Which of 10 crystals that contain aluminium has a formation energy of 0.1381 eV/atom, within 0.0200 eV/atom? We calculate the formation energy one candidate at a time with PBE in VASP 6.6.1. From earlier calculations, the volume per atom of every candidate is already known:

| candidate | volume per atom (Å³) |
|---|---|
| AlInFe2Co4 (R-3m) | 12.5 |
| NbAlRu2 (P4/mmm) | 14.8 |
| Sr2NbAlO6 (P4/mmm) | 12.3 |
| AlIn3 (Cu3Au type) | 25.1 |
| Al4GaIn2Sb7 (Imm2) | 31.9 |
| Al5Ag (C2/m) | 16.7 |
| Al7Ni (Cmmm) | 15.5 |
| Al2NiCu2Ag (P4mm) | 13.5 |
| Al2Ga5InN8 (Cm) | 12.0 |
| Al2GaBiSb4 (P-4m2) | 33.5 |

Among crystals that contain aluminium, a larger volume per atom has mostly gone with a higher formation energy in earlier results, and the search uses this as a guide.

We start with Al2NiCu2Ag, which gives -0.2345 eV/atom. The value lies below the target. Next is Al5Ag, whose volume per atom of 16.7 Å³ is larger, and it gives -0.0101 eV/atom. Too low. Moving to a larger volume per atom, we try AlIn3 (25.1 Å³) and get 0.1288 eV/atom. The search is therefore over: this crystal meets 0.1381 eV/atom.